We seek the pressure that brings the mean nearest-neighbour distance of MgSiO3 (Cmcm) to 1.8459 Å, within 0.0005 Å, using PBEsol calculations in GPAW 26.7.0. The admissible settings are 0, 1.5, 3 and 4.5 GPa, and no others.

First result, at 1.5 GPa, is 1.8519 Å. The value is too high. Given that pressure usually brings the atoms closer together, the appropriate next setting is 3 GPa. The run with 3 GPa gives 1.8488 Å. The last two runs, joined by a straight line, put the target near 4.4 GPa. Run at 4.5 GPa, the closest available: 1.8458 Å. That meets the target of 1.8459 Å within the tolerance, so no further run is needed.